### Finding the strain along [110] under uniaxial stress that gives Li3In (Fm-3m) the wanted uniaxial stress

Let's find which strain along [110] under uniaxial stress brings the uniaxial stress of Li3In (Fm-3m) to -0.8 GPa, within 0.1 GPa. The calculations use PBE in GPAW. We can only run the calculation at a fixed set of settings, namely -3, -1.5, +1.5 and +3 %.

Our first setting is +3 %, and it gives 1.2 GPa. The value so far is too high. We know that more stretching needs more tensile stress, so the next setting should lie on the side that corrects this. That points to -1.5 %, which gives -0.4 GPa.

A straight line through the last two results hits the target at roughly -2.6 %. The nearest setting to that is -3 %, which gives -0.8 GPa. That meets the target of -0.8 GPa within the tolerance. The search took three runs in total.